**Target minimum direct gap within crystals that contain indium**

Which of these 14 crystals that contain indium has a minimum direct gap of 2.61 eV, give or take 0.10 eV? We work through them one by one with HSE06@PBE runs in GPAW. All geometries had been relaxed with PBEsol before this step. The candidates with their known mean atomic mass:

```
candidate             mean atomic mass (u)
YAl4InN6 (P3m1)                      32.97
InGaZnO4 (Imma)                      44.85
Al3InN4 (Cm)                         31.47
Zn2InAgS4 (I-42m)                    60.21
In2O3 (C2/c)                         55.53
GaInBN3 (Cm)                         39.56
Al4InBN6 (P3m1)                      26.47
AlGa2In3P6 (C2)                      58.06
KSrIn3P4 (P-43m)                     66.12
AlGa2InSb4 (Pm)                      96.04
InAsO4 (P3_121)                      42.29
Al4GaIn3O12 (R3)                     35.70
InAgTeS (I2_12_12_1)                 95.59
NaSrIn3P4 (P-43m)                    64.33
```

For crystals that contain indium, past results show mean atomic mass and minimum direct gap mostly moving in opposite directions: a higher mean atomic mass, a smaller minimum direct gap. That steers the search.

Al4GaIn3O12 goes first and gives 4.36 eV.

The last result is above the target, so the search moves to a higher mean atomic mass. KSrIn3P4, with 66.12 u, gives 0.92 eV.

The linear estimate points to a mean atomic mass of about 51.18 u. Closest among the rest is In2O3, with 55.53 u. Result: 2.62 eV.

This one fits 2.61 eV within the tolerance, so the search ends here after three runs.